## Target entropy at 298 K within crystals that contain fluorine: candidate search

Among 13 crystals that contain fluorine, one with an entropy at 298 K of 43.4 J/(K·mol of atoms) within 0.7 J/(K·mol of atoms) is searched for. Each candidate is calculated in turn with PBEsol using VASP 6.6.1. From previous calculations, the volume per atom is available for each candidate. These values are given below.

```
candidate         structure  volume per atom (Å³)
CsRb3F4               Pm-3m                 23.32
Rb3KF4                Pm-3m                 21.33
ZnF2                 rutile                 11.66
CaPb3F8               Pm-3m                 16.09
SrPb3F8               Pm-3m                 16.79
BaPb3F8               Pm-3m                 17.57
CaAgTeF              P4/nmm                 20.08
CdSnF6                  R-3                 15.34
PbBrF                P4/nmm                 21.59
BaSiF6                 R-3m                 12.91
KMgF3      cubic perovskite                 12.65
Cs4HF3                Pm-3m                 27.03
RbKMg2F6              Fm-3m                 13.01
```

Earlier results for crystals that contain fluorine show that those with a larger volume per atom mostly have a higher entropy at 298 K. This is used to guide the choice of candidates.

For CsRb3F4, the first candidate, the entropy at 298 K comes out as 42.5 J/(K·mol of atoms). This is too low, so a crystal with a larger volume per atom is taken next: Cs4HF3, with 27.03 Å³. It gives 43.9 J/(K·mol of atoms). This matches 43.4 J/(K·mol of atoms) within the tolerance, so the search is concluded with this crystal.